I search for the biaxial strain in the (001) plane that brings the density of Ni2PdPtGe4 (Pm) to 9.93 g/cm³ ± 0.02 g/cm³, calculating with PBEsol in VASP. The settings I can compute are limited to -2, -1, 0, +1 and +2 %.

Starting at 0 %, I get 10.04 g/cm³. The value so far is too high. Since stretching a crystal usually lowers its density, I moved to +2 %, which gives 9.88 g/cm³.

The linear estimate from the last two runs is about +1.4 %. I run the closest setting, +1 %, and get 9.96 g/cm³. Outcome: no suitable setting. +1 % and +2 % are neighbouring settings whose results enclose 9.93 g/cm³, but each misses the tolerance. Best of the two is +1 % (9.96 g/cm³). By linear interpolation the target would be met at about +1.4 %.